## Which biaxial strain in the (110) plane gives GeSe2 (I-42d) the wanted band gap

To find the biaxial strain in the (110) plane that gives GeSe2 (I-42d) a band gap of 1.673 eV within 0.009 eV, I ran PBEsol calculations in PySCF. These values rest on structures relaxed with r2SCAN. Settings other than -3, -1.5, 0, +1.5 and +3 % cannot be run.

Starting at 0 % gives 1.647 eV. That is too low, and one run does not show which way to go, so the second run is at -1.5 %. It gives 1.612 eV. The linear estimate from the last two runs is about +1.1 %. The closest setting available is +1.5 %, giving 1.690 eV. No setting reaches the target of 1.673 eV within the tolerance. The target lies between the results for 0 % and +1.5 %, which are neighbouring settings, but neither result is close enough. The closest is +1.5 %, at 1.690 eV. A straight line between the two results reaches 1.673 eV at about +0.9 %.